The question is simple to state: what biaxial strain in the (001) plane gives AuPdSn8 (C222) a mean nearest-neighbour distance of 2.8434 Å, to within 0.0008 Å? Calculations with MACE-MPA-0 in MACE 0.3.16 provide the answer. I can only run the calculation at the following settings: -1, 0, +1 and +2 %.

A run at -1 % comes first, and it yields 2.8327 Å. My result is too low at this point. Since stretching a crystal usually moves its atoms apart, the next setting should be 0 %. It gives 2.8377 Å. From the last two runs, a straight line suggests about +1.1 %. I take +1 %, the nearest available setting, which gives 2.8434 Å. This is within the tolerance, so the search ends here.